I searched for the biaxial strain in the (0001) plane that gives Cd4HgTe5 (R3m) a density of 6.178 g/cm³, accepting a deviation of 0.010 g/cm³. All runs used PBEsol with VASP. Calculations can only be run at the following settings: -1.6, -0.8, 0, +0.8 and +1.6 %.

At -1.6 %, the calculation gives 6.355 g/cm³. At this point the result is too high. It is known that stretching a crystal usually lowers its density, so the search moves to 0 %. This gives 6.236 g/cm³. Drawing a straight line through the two most recent points puts the target near +0.78 %, so the next run is at +0.8 %, the closest setting available, and it yields 6.178 g/cm³. With the result inside the tolerance, the search stops at this point.